We look for the biaxial strain in the (0001) plane that brings the in-plane stress of VSbSe4 (P-6m2) to 2.22 GPa, allowing a deviation of 0.20 GPa. Each run uses PBE+D3(BJ) in VASP. Calculations can only be carried out at the following settings: -2, -1, +1 and +2 %.

The first run, at +1 %, gives 1.19 GPa. It is known that more stretching needs more tensile stress. Since the value so far is too low, this points the search toward +2 %, and that setting gives 2.10 GPa. The search is therefore complete after two runs, with the result within the tolerance.